A search among crystals of space group Fm-3m that contain iodine for a given minimum direct gap

Which of 13 crystals of space group Fm-3m that contain iodine has a minimum direct gap of 1.71 eV, within 0.08 eV? To find out, we calculate the minimum direct gap of one candidate after another with PBE in GPAW 26.7.0. For each candidate, the volume per atom is already known from previous calculations. The values are:

| candidate | volume per atom (Å³) |
|---|---|
| Na2YAuI6 | 43.431 |
| Cs2LiLaI6 | 46.843 |
| Li2LuInI6 | 48.974 |
| Rb3ScI6 | 51.517 |
| Cs2SnI6 | 48.517 |
| Cs2ScInI6 | 48.743 |
| Li2ScInI6 | 46.370 |
| K2PtI6 | 41.154 |
| K3ScI6 | 48.132 |
| Li2AlInI6 | 42.863 |
| Na3ScI6 | 42.521 |
| Cs2PtI6 | 45.378 |
| Cs3ScI6 | 55.616 |

Among crystals of space group Fm-3m that contain iodine, a larger volume per atom has mostly gone together with a larger minimum direct gap in earlier results. The search uses this as a guide.

Starting with Li2LuInI6, we obtain a minimum direct gap of 2.20 eV. Since the value is too high, the next candidate is Li2ScInI6, with a smaller volume per atom of 46.370 Å³. Its result is 1.70 eV. This crystal therefore meets the requirement, which completes the search.